The task is to find the biaxial strain in the (010) plane at which ZnPdO2 (Pmna) has a density of 6.693 g/cm³, within 0.005 g/cm³. Calculations with PBE in VASP provide the answer. For this task, you pick your runs from -2, -1, 0, +1 and +2 % and from nothing else.

The first run, at 0 %, gives 6.728 g/cm³. The current value is too high. From physics we know that stretching a crystal usually lowers its density, so +2 % is the sensible next choice. It yields 6.679 g/cm³. From a linear estimate, the target lies at about +1.4 %. You run the nearest setting, +1 %, which gives 6.702 g/cm³. None of the available settings works. The results for +1 % and +2 % enclose the target of 6.693 g/cm³, and both lie outside the tolerance. Of the two, +1 % comes closest with 6.702 g/cm³. A linear estimate places the target at about +1.4 %.